Which of 10 crystals that contain zinc has a minimum direct gap of 0.200 eV (tolerance 0.050 eV)? Candidates are evaluated sequentially with PBE+D3 in SIESTA. All structures had been relaxed with PBE prior to these calculations.

The following table lists the known mean atomic mass of each candidate.

| candidate | structure | mean atomic mass (u) |
|---|---|---|
| Zn3Te2S | Cm | 81 |
| MgZn2O3 | P6_3mc | 34 |
| ZnGeN2 | Pna2_1 | 42 |
| Zn2TeS | R3m | 73 |
| MgZnSi2N4 | Pc | 25 |
| MgZn5O6 | Cm | 37 |
| ZnCdHgS3 | Cm | 79 |
| Zn6Cd2Te2SeS5 | Cmm2 | 69 |
| ZnCdHgTe3 | P3m1 | 127 |
| ZnSiS3 | R3c | 38 |

The selection is guided by earlier results for crystals that contain zinc: in these, the minimum direct gap mostly falls as the mean atomic mass rises. The first calculation, for ZnCdHgS3, yields 0.800 eV. The next candidate, Zn3Te2S, has a higher mean atomic mass of 81 u, chosen because the last result was too high. Its result is 0.817 eV. For Zn3Te2S, the deviation from the target increased against expectation. Mean atomic mass alone does not determine the outcome. Since the result is too high, the next candidate has a higher mean atomic mass. ZnCdHgTe3, with 127 u, gives 0.188 eV. The crystal therefore matches the target of 0.200 eV within tolerance, after three runs.